Which strain along [100] under uniaxial stress brings the uniaxial stress of Li2CuW2O8 (P-1) to -1.60 GPa, within 0.30 GPa? Calculations with PBE in VASP can answer this. Runs are possible at -3, -1.5, +1.5 and +3 % and at no other settings.

At -3 %, the calculation gives -3.60 GPa.

At this point the result is too low. It is known that more stretching needs more tensile stress, so the search moves to -1.5 %. This gives -1.77 GPa.

That is close enough to the target of -1.60 GPa, and the search concludes after two runs.